Which of 9 crystals that contain oxygen has a minimum direct gap of 1.34 eV, within 0.05 eV? The minimum direct gap is calculated for one candidate at a time with optB86b-vdW in VASP. The crystal structures were relaxed with PBE+D3(BJ) before these calculations.

For each candidate, the table gives the known mean atomic mass.

| candidate | structure | mean atomic mass (u) |
|---|---|---|
| AgNO2 | Imm2 | 38.47 |
| NaNbSb2O6 | P4mm | 45.54 |
| Bi2S2O | P4/nmm | 99.62 |
| ZnCdSn2O4 | P4/nmm | 59.90 |
| Ta2Mo2O11 | R-3m | 48.65 |
| SnPbO2 | P4/nmm | 89.48 |
| MgSn2O3 | Cmm2 | 51.62 |
| RbNaI2O8 | R3m | 40.85 |
| Sn3PbO4 | Amm2 | 78.42 |

Guiding the choice is a trend seen in earlier results for crystals that contain oxygen: a higher mean atomic mass mostly goes with a smaller minimum direct gap.

Starting with AgNO2, the calculation gives 1.77 eV. The next candidate, MgSn2O3, has a higher mean atomic mass (51.62 u), as the last result was too high. It gives 1.37 eV. With this crystal found, the search is complete after two runs.